# Finding the thickness of a film with (10-10) faces that gives CdTe (wurtzite) the wanted ionisation energy

This page tracks a search: what thickness of a film with (10-10) faces brings the ionisation energy of CdTe (wurtzite) to 5.77 eV, to within 0.01 eV? The calculations use HSE06@PBE in GPAW 26.7.0. A relaxation with PBE provides the crystal structures for these calculations. The workflow accepts only 4, 8.1, 12.1 and 16.2 Å as settings, so the answer has to come from this list.

We begin with 16.2 Å, which gives 5.72 eV. Our first run sits at an extreme setting, and its value comes out too low. Only settings on one side remain, so we try 8.1 Å next, which gives 5.77 eV. With this result inside the tolerance, the search is complete.